This study addressed the strain along [100] under uniaxial stress required for a mean nearest-neighbour distance of 2.357 Å in ZrTiI2N2 (Pmm2), within 0.001 Å. The mean nearest-neighbour distance was calculated with optB88-vdW using SIESTA. Only the settings -2.4, -1.6, -0.8 and 0 % were available for the calculations.

A first calculation was performed at -1.6 % and yielded 2.352 Å.

The result was too low, so the next setting was taken on the side indicated by the relation that stretching a crystal usually moves its atoms apart. -0.8 % was then calculated, giving 2.355 Å.

A linear estimate from the last two runs placed the target near -0.27 %. The run at 0 %, the closest available setting, yielded 2.358 Å.

This result, 2.358 Å at 0 %, satisfied the target of 2.357 Å, and the search ended after three runs.

The runs described above were made in the order shown below.

| strain (%) | mean nearest-neighbour distance (Å) |
|---|---|
| -1.6 | 2.352 |
| -0.8 | 2.355 |
| 0 | 2.358 |